At what thickness of a film with (100) faces does the density of states near the Fermi level of PdIrGe (P4/nmm) reach 0.82 states/eV per atom, within 0.01 states/eV per atom? Calculations with r2SCAN in VASP answer this. PBE was used for the relaxation that preceded these calculations. Calculations can be done for 3.9, 5.8, 7.8 and 9.7 Å and for no other setting.

The first setting tried is 7.8 Å. It yields 0.64 states/eV per atom.

This is too low. With a single run the direction is unknown, so we test 9.7 Å and get 0.60 states/eV per atom.

The result moved away from the target, so we reverse and try 5.8 Å. This gives 0.70 states/eV per atom.

The last step went the right way, but not far enough. We go further, to 3.9 Å, and get 0.82 states/eV per atom.

That is within the tolerance, so no further run is needed. Total: four runs.